Which strain along [100] under uniaxial stress brings the uniaxial stress of LaTaO4 (Cmc2_1) to 5.00 GPa, give or take 0.90 GPa? The answer comes from PBEsol calculations in VASP. Results are available for -3, -1.5, +1.5 and +3 %, and nowhere in between.

Starting at -3 % gives a value of -9.20 GPa. The value so far is too low. Since more stretching needs more tensile stress, the next run uses +1.5 %, which gives 4.83 GPa. Since this lies within the tolerance of the target, no further runs are needed.